Among 8 crystals that contain gallium, a crystal with a minimum direct gap of 3.352 eV, within 0.100 eV, is sought. Each minimum direct gap comes from a PBE calculation in VASP, done one candidate after another. From earlier calculations, the mean nearest-neighbour distance is known for every candidate:

| candidate | structure | mean nearest-neighbour distance (Å) |
|---|---|---|
| GaI3O9 | P6_3 | 1.8496 |
| LaYGa2O6 | R32 | 2.0607 |
| Ga6P5N | C222 | 2.2361 |
| AlGa2P3O12 | C2 | 1.5877 |
| Al4GaSb5 | Cm | 2.6959 |
| Ga2CoO4 | spinel | 2.0002 |
| LuGa2InO6 | Cm | 1.9631 |
| Zn2Ga2O5 | P6_3/mmc | 1.9760 |

Earlier results for crystals that contain gallium show that those with a larger mean nearest-neighbour distance mostly have a smaller minimum direct gap, and this guides the choice. The search begins with LuGa2InO6, which gives 1.928 eV. Too low. Next comes AlGa2P3O12, whose mean nearest-neighbour distance is smaller at 1.5877 Å, and it gives 4.750 eV. The last two results, joined by a straight line, suggest a mean nearest-neighbour distance near 1.7737 Å. Next is GaI3O9 (1.8496 Å), the closest remaining, with 3.353 eV. That value lies within the tolerance, and the search among crystals ends here after three runs.